This section describes a search over 9 crystals that contain aluminium. The target is a formation energy of −2.312 eV/atom, with a tolerance of 0.090 eV/atom, and each formation energy is computed with vdW-DF-cx in SIESTA 5.4.2, one candidate at a time.

The table below gives the volume per atom for each candidate, taken from earlier calculations.

| candidate | volume per atom (Å³) |
|---|---|
| Al2CoRu (P4/mmm) | 12.6 |
| CaAl2 (cubic Laves) | 21.1 |
| AlInPCl (R3m) | 23.3 |
| HfAl3 (I4/mmm) | 17.2 |
| Al3Cu3Ag2 (C2/m) | 14.2 |
| Al2In (Cmcm) | 20.6 |
| TiAlBi2O6 (P4/mmm) | 11.5 |
| Al2CuS4 (R3m) | 18.8 |
| NbAlO4 (P2_12_12) | 10.2 |

In crystals that contain aluminium, as earlier results show, the formation energy is mostly higher when the volume per atom is larger. This served as our guide in the search.

The first candidate is Al3Cu3Ag2, and its formation energy comes out as −0.074 eV/atom. Since the value is too high, the next choice is NbAlO4, with a smaller volume per atom of 10.2 Å³. Its result is −2.949 eV/atom. A straight-line estimate through the latest two results gives a volume per atom of about 11.1 Å³. Of the candidates not yet calculated, TiAlBi2O6 lies nearest, at 11.5 Å³, and yields −2.335 eV/atom. This is within the tolerance of the target value, so this crystal is the one we wanted and no further candidates need to be checked.